Here, r2SCAN calculations in VASP 6.6.1 locate the biaxial strain in the (0001) plane that gives Ga4CdSb4Se (R3m) a volume per atom of 28.9 Å³ to within 0.1 Å³. Runs are possible at -1.6, -0.8, 0, +0.8 and +1.6 % only.

The first run, at -1.6 %, gives 28.2 Å³. The value so far is too low. Since stretching a crystal usually gives it more volume, the search moves to 0 %, which gives 28.9 Å³. This lies within the tolerance, so the search stops here.